The task is to find, among 8 crystals of space group Pm that contain phosphorus, a crystal with a band gap of 0.9 eV, to within 0.1 eV. Each candidate is calculated separately with PBE+D3 in GPAW. The geometries used here come from earlier relaxations with PBE. The following table gives the known mean atomic mass for each candidate.

| candidate | mean atomic mass (u) |
|---|---|
| GaIn5As4P2 | 83.79 |
| InB3Sb2P2 | 56.59 |
| AlGa2InAs2P2 | 61.63 |
| Al2AsP | 39.96 |
| Ga3InSb2P2 | 78.68 |
| GaIn5SbAs4P | 91.35 |
| AlIn3As2P2 | 72.90 |
| AlGa2InP4 | 50.64 |

Earlier results for crystals of space group Pm that contain phosphorus suggest a rule. Those with a higher mean atomic mass mostly show a smaller band gap, and this steers the choice.

1. The search begins with Ga3InSb2P2, which gives 0.0 eV.
2. The value is too low. AlGa2InP4, with a lower mean atomic mass of 50.64 u, comes next and gives 1.1 eV.
3. The last two results, joined by a straight line, point to a mean atomic mass near 55.74 u. Running InB3Sb2P2, whose mean atomic mass of 56.59 u is the nearest among those left, gives 0.0 eV.

The earlier results narrow the wanted mean atomic mass to the range from 50.64 u to 56.59 u. None of the candidates not yet computed lies inside it, so the search stops here. The result closest to 0.9 eV was that of AlGa2InP4, 1.1 eV.